The search looks among 15 arsenic-doped crystals for one with a substitution energy of 6.57 eV, within 0.30 eV. Each candidate is calculated in turn with HSE06 in the unnamed plane-wave code.

For each candidate, the change in volume per atom was calculated earlier. These values appear below.

```
candidate	crystal structure	defect	change in volume (%)
Ga4SnSb2Te	I-42m	As-doped, cell of 32 atoms	-1.922
Mg2GaCuSe4	I-42m	As-doped, cell of 40 atoms	0.238
Ti6SiGe2	P-62m	As-doped, cell of 54 atoms	0.067
Bi	R-3m	As-doped, cell of 32 atoms	-1.079
Ca2SnO4	Pbam	As-doped, cell of 28 atoms	6.518
ScInTe2	R3m	As-doped, cell of 28 atoms	-2.225
Sr5TeSe4	I4/m	As-doped, cell of 40 atoms	0.318
Ru	hcp	As-doped, cell of 36 atoms	0.314
BiVO4	I4_1/a	As-doped, cell of 24 atoms	3.509
Hf8CN4	R-3m	As-doped, cell of 26 atoms	4.518
Ga4SnSb2Se	I-42m	As-doped, cell of 40 atoms	-1.149
NbN	WC type	As-doped, cell of 36 atoms	0.277
Ag2HgGeTe3S	Cm	As-doped, cell of 32 atoms	-0.501
Zr5Si3	P6_3/mcm	As-doped, cell of 32 atoms	0.012
ScInSe2	R3m	As-doped, cell of 52 atoms	0.093
```

The search was guided by earlier results for arsenic-doped crystals. In these, the substitution energy is mostly higher where the change in volume per atom is larger. The first candidate is As-doped ScInSe2. Its substitution energy is 1.79 eV. This lies below the target. A larger change in volume per atom is needed. As-doped Ca2SnO4 has 6.518 % and gives 6.41 eV. This crystal is therefore the one sought.